Adjusting biaxial strain in the (0001) plane to reach a target elastic constant C33 in AlBN2 (R3m)

At which biaxial strain in the (0001) plane does AlBN2 (R3m) have an elastic constant C33 of 707.4 GPa, to within 8.0 GPa? Calculations with PBEsol in Quantum ESPRESSO are used to answer this. We can run the calculations at -1.5, 0, +1.5 and +3 %, and at no other settings.

Starting at +1.5 %, the calculation gives 648.1 GPa. Next comes -1.5 %, because the value is too low and one run alone does not tell which way to go. This gives 722.6 GPa. The target lies between the results at -1.5 % and +1.5 %, so the next run is at 0 %, in between. It gives 684.4 GPa. The search ends without a setting that meets the tolerance. Results for the neighbouring settings -1.5 % and 0 % bracket 707.4 GPa, yet both miss it. Closest is -1.5 %, with 722.6 GPa, and linear interpolation places the target near -0.9 %.